We want to find the biaxial strain in the (001) plane at which Ga2InSb3 (Imm2) has a mean nearest-neighbour distance of 2.6743 Å, give or take 0.0020 Å. To find it, we run PET-MAD-S 1.6 calculations in UPET 0.3.1. The available settings are limited to -2, -1, 0, +1 and +2 %.

The first calculation is done at +1 %. It comes out at 2.6913 Å. Our current value is too high, and stretching a crystal usually moves its atoms apart. The search therefore moves to 0 %, which gives 2.6822 Å. From a straight line through the previous two runs, the estimate is about -0.9 %. The next run is at -1 %, as near to it as we can get, giving 2.6737 Å. This lies within the tolerance around the target of 2.6743 Å, and the search stops after three runs.